## Finding the biaxial strain in the (001) plane that gives AlGaAsP (Pmm2) its target mean nearest-neighbour distance

At which biaxial strain in the (001) plane does the mean nearest-neighbour distance of AlGaAsP (Pmm2) hit 2.385 Å, within 0.001 Å? We find out by running PBEsol calculations in VASP 6.6.1. For this study, runs are limited to -3, -2, -1 and 0 %, with nothing in between.

At 0 %, the first result is 2.394 Å. So far the result is too high. We know that stretching a crystal usually moves its atoms apart, so that points to -2 % as the next setting. It gives 2.376 Å. The straight line through the two most recent runs hits the target around -1.0 %. At -1 %, the nearest available setting, we get 2.385 Å. Good enough: it is inside the tolerance band around 2.385 Å, so no further runs are needed.